Among 8 crystals with the rock-salt structure, one with a band gap within 0.10 eV of 0.79 eV is sought. Calculations with revPBE in FLEUR are run for one candidate at a time. The geometries come from an earlier relaxation with r2SCAN.

Known values of mean atomic mass for all candidates are listed here.

| candidate | mean atomic mass (u) |
|---|---|
| BaSe | 108 |
| MgS | 28 |
| PbSe | 143 |
| PbS | 120 |
| PbTe | 167 |
| SrSe | 83 |
| LiH | 4 |
| SnS | 75 |

The choice of candidates follows a pattern seen in earlier results for crystals with the rock-salt structure: a higher mean atomic mass mostly comes with a smaller band gap.

For LiH, the first candidate, the result is 3.12 eV. Since the value is above the target, a candidate with a higher mean atomic mass is chosen: BaSe, at 108 u. Its result is 2.11 eV. With the result too high, PbTe follows, having a higher mean atomic mass of 167 u. It gives 0.85 eV. That makes it the crystal sought, and the search stops after three runs.